The volume per atom of Sr2TiRuO6 (P4/mmm) as a function of the biaxial strain in the (001) plane

The question is at which biaxial strain in the (001) plane the volume per atom of Sr2TiRuO6 (P4/mmm) reaches 11.725 Å³, within 0.010 Å³. Calculations with PBEsol in Quantum ESPRESSO provide the answer. Calculations are available only at -0.5, 0, +0.5 and +1 %, so the search is confined to these settings.

A first run at +1 % produces 11.975 Å³. Because stretching a crystal usually gives it more volume, a result that is too high points to the side of the range where +0.5 % lies, and the run at that setting gave 11.891 Å³.

The straight line connecting the two latest results crosses the target at about -0.49 %, and the nearest available choice, -0.5 %, gives 11.725 Å³. This is close enough to the target of 11.725 Å³, and the search ended after three runs.